Using HSE06 in VASP 6.6.1, we seek the pressure for which the minimum direct gap of BAs (zinc blende) comes to 4.164 eV, allowing a tolerance of 0.004 eV. The crystal structures used here had been relaxed beforehand with a different method, PBEsol. Because the runs could be performed only at 0, 2.5, 5 and 10 GPa, the search for the wanted value is restricted to these settings.

The search opens with a run at 5 GPa, which gives 4.184 eV. Since the value is too high and one point gives no direction, we try 2.5 GPa next, which yields 4.162 eV. The value is therefore acceptable, and the search concludes after two runs in total.